The elastic constant C11 of crystals that contain titanium and the choice of a candidate

Which of 11 crystals that contain titanium has an elastic constant C11 of 541.32 GPa, within 10.00 GPa? The elastic constant C11 is calculated with PET-OMAD-S in UPET, one candidate at a time. Earlier calculations give the formation energy of each candidate, listed below.

| candidate | formation energy (eV/atom) |
|---|---|
| Zr2Hf2Ti3N7 (R3m) | -1.927 |
| TiMoCN (P4/mmm) | -0.757 |
| Ti3V3Al2C4 (P3m1) | -0.732 |
| Ti3Sn3N8 (P-6) | -0.594 |
| Ti2CdN2 (P4mm) | -0.939 |
| Ti3Hg (Pm-3n) | -0.210 |
| Ti6Ga2B (P-62m) | -0.466 |
| MgTiIn2N4 (P-6m2) | -0.494 |
| TiTaVC3 (I4mm) | -0.725 |
| TiAlN2 (P4/mmm) | -1.523 |
| TiSnN2 (R-3m) | -0.612 |

Earlier results for crystals that contain titanium show that those with a higher formation energy mostly have a lower elastic constant C11. This guides the choice of candidates. The calculation for Ti6Ga2B, the first candidate, gives an elastic constant C11 of 217.24 GPa. The result falls short of the target, so the search turns to a lower formation energy. With TiAlN2, whose formation energy is -1.523 eV/atom, the value is 537.70 GPa. The target is met by TiAlN2, with a value of 537.70 GPa.